The question was which of 10 crystals of space group P3m1 had a minimum optical phonon frequency of 102 cm⁻¹, within 4 cm⁻¹. I calculated the minimum optical phonon frequency for one candidate at a time with PBE in VASP 6.6.1.

For each candidate, the volume per atom from earlier calculations is shown in the table.

| candidate | volume per atom (Å³) |
|---|---|
| AlGaBiSb | 31.68 |
| HgSiPN | 17.75 |
| SiPbC2 | 14.44 |
| MgZnHgTe3 | 33.56 |
| GePb2C | 25.95 |
| AlNiCu2 | 12.42 |
| ZnInNiAs | 18.13 |
| B3SbP2 | 13.89 |
| Mg2BeAsP | 18.00 |
| CdHg2Te2S | 33.13 |

For crystals of space group P3m1, a larger volume per atom had mostly gone with a lower minimum optical phonon frequency in earlier results. I chose candidates with that in mind. First I calculated SiPbC2. Its minimum optical phonon frequency was 137 cm⁻¹. Too high, so I moved to a larger volume per atom and tried ZnInNiAs, whose volume per atom is 18.13 Å³. The result was 102 cm⁻¹. That was within the tolerance of the target, so this crystal was the one I was looking for.